Problem: find the biaxial strain in the (110) plane at which the volume per atom of SiGe (zinc blende) reaches 21.716 Å³ within 0.060 Å³. The volume per atom is calculated with PBE in CP2K. Only the settings -1.6, -0.8, 0, +0.8 and +1.6 % can be computed.

The search begins at 0 %, where the value obtained is 22.005 Å³. The setting -1.6 % is chosen next, since the value so far is too high and stretching a crystal usually gives it more volume. The calculation at -1.6 % gives 21.467 Å³. From the last two runs a linear estimate gives about -0.86 %, so the next run is at -0.8 %, the nearest setting to it. It returns 21.731 Å³. The tolerance is met, and no further runs are needed. The search took three runs.